We search 10 crystals that contain copper for one whose formation energy equals -0.5863 eV/atom within 0.0800 eV/atom. Each candidate requires a calculation with PBE, carried out in VASP 6.6.1. The following table gives the mean nearest-neighbour distance of the candidates, as obtained in earlier calculations.

| candidate | structure | mean nearest-neighbour distance (Å) |
|---|---|---|
| NiCu2Ag | F-43m | 2.5779 |
| CaMgCuS3 | P-62m | 2.3983 |
| GaCuS2 | I-42d | 2.3163 |
| TiNbAl4Cu2 | P-4m2 | 2.6853 |
| ScCuSn2O6 | R3 | 2.0606 |
| MnCu2SnSe2S2 | P-42_1m | 2.3969 |
| Cu2HgSiTe4 | I-4 | 2.6247 |
| Ba2CuWO6 | I4/m | 2.1214 |
| CuAu2Br2Cl | P3m1 | 2.7279 |
| CuAuSn2 | P3m1 | 2.6955 |

In earlier results for crystals that contain copper, the mean nearest-neighbour distance and the formation energy mostly rise together: a larger mean nearest-neighbour distance goes with a higher formation energy. This is used to select the next candidate.

The first candidate is NiCu2Ag, and its formation energy comes out as 0.1638 eV/atom. Too high. We move to a smaller mean nearest-neighbour distance and take MnCu2SnSe2S2, whose mean nearest-neighbour distance is 2.3969 Å. The result is -0.3659 eV/atom. According to a straight line through the last two points, the target lies at a mean nearest-neighbour distance of about 2.3216 Å. The remaining candidate closest to this is GaCuS2 (2.3163 Å), giving -0.5793 eV/atom. GaCuS2 meets the target with -0.5793 eV/atom.